We search for the biaxial strain in the (11-20) plane that brings the density of TaNbN2 (P-3m1) to 11.47 g/cm³ within 0.02 g/cm³, using r2SCAN in VASP. The available runs cover -0.75, 0, +0.75 and +1.5 % and no settings in between.

A first calculation at 0 % returns 11.57 g/cm³.

The current result is too high, and stretching a crystal usually lowers its density. The search therefore tries +0.75 % next and obtains 11.47 g/cm³. That meets the target of 11.47 g/cm³ within the tolerance, and the search stops.